Candidates are 13 crystals that contain sulfur. Want minimum direct gap at 2.066 eV, within 0.080 eV. LAK in VASP, one at a time. Relaxation was done separately, with r2SCAN.

Candidates and their mean atomic mass, known in advance:

```
candidate          mean atomic mass (u)
Zn2SeS (P3m1)                        60
TiPbSO2 (P4/mmm)                     64
Cd3SeS2 (P-3m1)                      80
TiSn3S8 (R-3m)                       55
Na3AsS4 (I-42m)                      34
Ge2Se3S (C2)                         69
SnS (Pnma)                           75
Al2Se2S (Cm)                         49
P2S5 (Fdd2)                          32
Zr3HfS8 (Amm2)                       59
PbSeS (P4/mbm)                      106
Cu2HgSnS4 (I-42m)                    72
Ag3PS4 (Pmn2_1)                      60
```

Among crystals that contain sulfur, earlier results link a higher mean atomic mass to a smaller minimum direct gap in most cases. The choice follows this.

Ag3PS4 first. Result: 1.944 eV.

Under target, so lower mean atomic mass next. Candidate Zr3HfS8, mean atomic mass 59 u. Result: 1.470 eV.

Zr3HfS8 breaks the trend. Cannot rely on mean atomic mass alone. Search goes on. Under target, so lower mean atomic mass next. Candidate Al2Se2S, mean atomic mass 49 u. Result: 2.097 eV.

This crystal is the one we wanted. Search done after three runs.